**Which of the crystals of two elements has the wanted band gap**

Calculations with PBEsol+D3(BJ), run in GPAW 26.7.0, are used here to find which of 13 crystals of two elements has a band gap of 2.351 eV, within a tolerance of 0.200 eV, testing one candidate at a time. These calculations start from structures that had already been relaxed, using PBEsol rather than the method applied here.

The mean atomic mass needs no new calculation, since it is known for every candidate. Here it is.

```
candidate,structure,mean atomic mass (u)
CdSe,zinc blende,96
SiO2,P1,20
Ga2Se3,R-3c,75
AlSb,Cm,74
GeO2,P4_12_12,35
GaN,zinc blende,42
BeO,wurtzite,13
SnO2,P1,50
BaH2,Pnma,46
LaCd4,I4/mmm,118
InAs,zinc blende,95
NaSb2,cubic Laves,89
AlN,zinc blende,20
```

For crystals of two elements, earlier results suggest a useful rule: where the mean atomic mass is higher, the band gap is mostly smaller. This helps decide which candidate to try. We start with SiO2. Its band gap is 5.770 eV. The result is above the target. Turning to a crystal with a higher mean atomic mass, we pick AlSb (74 u) and get 0.000 eV. A straight line through the last two results puts the target at a mean atomic mass of about 52 u. Of the candidates left, SnO2 comes nearest (50 u), and it gives 2.418 eV. That result lies within the tolerance, which makes this crystal the one being sought. The search ends after three runs.